# Substitution energy of bismuth-doped crystals: search for a target value

The search looks among 11 bismuth-doped crystals for one with a substitution energy of 3.407 eV, within 0.200 eV. Candidates are calculated one by one with r2SCAN+D3(BJ)-ATM in the unnamed code. Earlier calculations provide the change in volume per atom of all candidates. They are listed here.

| candidate | crystal structure | defect | change in volume (%) |
|---|---|---|---|
| Cu2GeSe3 | Imm2 | Bi-doped, cell of 30 atoms | 2.2 |
| Mo2Te3Se | P3m1 | Bi-doped, cell of 24 atoms | 1.0 |
| CdCu2SnSe4 | I-42m | Bi-doped, cell of 32 atoms | 1.3 |
| TaMoTeS3 | P3m1 | Bi-doped, cell of 24 atoms | 4.6 |
| Ga4GeSb2Se | I-42m | Bi-doped, cell of 40 atoms | 0.5 |
| PtTeS | P-3m1 | Bi-doped, cell of 24 atoms | 0.7 |
| AlAs | zinc blende | Bi-doped, cell of 54 atoms | 1.3 |
| Ba3In2SeO5 | P4/mmm | Bi-doped, cell of 44 atoms | 1.8 |
| Ge2SnO6 | C2 | Bi-doped, cell of 36 atoms | 1.3 |
| ZrO2 | P2_1/c | Bi-doped, cell of 48 atoms | 1.2 |
| TiTe2 | CdI2 type | Bi-doped, cell of 27 atoms | 4.2 |

Among bismuth-doped crystals, a larger change in volume per atom has mostly gone with a higher substitution energy in earlier results. The search uses this to pick the next candidate.

First, Bi-doped Ge2SnO6 is calculated: 2.591 eV. With the value too low, the next candidate is Bi-doped Ba3In2SeO5, with a larger change in volume per atom (1.8 %). It yields 3.343 eV. The crystal matches the target of 3.407 eV. The search ends after two runs.